There are 15 crystals that contain indium to choose from. We look for one with a minimum direct gap of 0.37 eV, within 0.06 eV, calculating one candidate at a time with PBE+D3(BJ) in GPAW. The structures used here come from an earlier relaxation with PBEsol. For each candidate, the mean atomic mass is known in advance, as listed below.

\begin{tabular}{lr}
\hline
candidate & mean atomic mass (u) \\
\hline
AlGaIn2S6 (P-6m2) & 51.9 \\
GaIn2P3 (I-4m2) & 65.4 \\
Ga2In4As3P3 (Cm) & 76.4 \\
In5As2P3 (Cm) & 81.7 \\
AlIn4As3P2 (C2) & 77.3 \\
Ga2InP3 (I-4m2) & 57.9 \\
Al4GaInSb6 (P3m1) & 85.3 \\
AlGaInSb3 (Imm2) & 96.1 \\
InAgGe2O6 (R-3) & 46.4 \\
In4TeSeS2 (Pm) & 91.2 \\
AlIn2P3 (Imm2) & 58.3 \\
Al2In2SbP3 (Cmm2) & 62.3 \\
GaInO3 (R-3) & 46.5 \\
In2SiGeO7 (Cm) & 40.2 \\
In3AsP2 (Imm2) & 80.2 \\
\hline
\end{tabular}

Among crystals that contain indium, a higher mean atomic mass has in earlier results mostly gone together with a smaller minimum direct gap. The search draws on this tendency.

The first candidate is GaInO3. Its minimum direct gap comes out as 1.89 eV. The next candidate, Al4GaInSb6, has a higher mean atomic mass of 85.3 u, since the last result was too high. It gives 0.33 eV. This meets the target of 0.37 eV within the tolerance. The crystal sought has been found after two runs.